The search concerned 11 crystals that contain arsenic. An effective hole mass of 0.434 mₑ, with a tolerance of 0.030 mₑ, was to be found, and the candidates were calculated one at a time at the r2SCAN level with VASP.

The table below gives the minimum direct gap of each candidate, as obtained in earlier calculations.

\begin{tabular}{lr}
\hline
candidate & minimum direct gap (eV) \\
\hline
Al7As3P4 (R3m) & 2.549 \\
Al3B2As2P3 (R3m) & 0.856 \\
Ca2AsF (P-3m1) & 0.374 \\
Na4ZnAsP (R3m) & 1.309 \\
AlBAsN (P3m1) & 0.808 \\
Al4Sb3As (P-43m) & 1.290 \\
Ga3In4AsP6 (Cm) & 1.199 \\
ScAsO4 (Cmmm) & 1.438 \\
AlSbAs2 (Pmn2\_1) & 1.233 \\
Sc2AgAsSe2 (I-4m2) & 1.862 \\
Ga2CuAsS2 (I-4m2) & 0.395 \\
\hline
\end{tabular}

For crystals that contain arsenic, it was found earlier that the effective hole mass is mostly larger where the minimum direct gap is larger. This trend is used in selecting candidates.

1. For Sc2AgAsSe2, calculated first, the result was 0.965 mₑ.
2. A result above the target was obtained, so Ga3In4AsP6 was selected, having a smaller minimum direct gap of 1.199 eV. The calculation gave 0.179 mₑ.
3. A linear estimate from the last two results placed the target at a minimum direct gap of about 1.414 eV. The nearest candidate left was ScAsO4 (1.438 eV), which gave 1.817 mₑ.
4. Drawing a straight line through the previous two results pointed to a minimum direct gap of about 1.236 eV. Among those left, AlSbAs2 (1.233 eV) was closest. Its result was 0.449 mₑ.

This crystal is therefore the one that was sought, and the search is ended.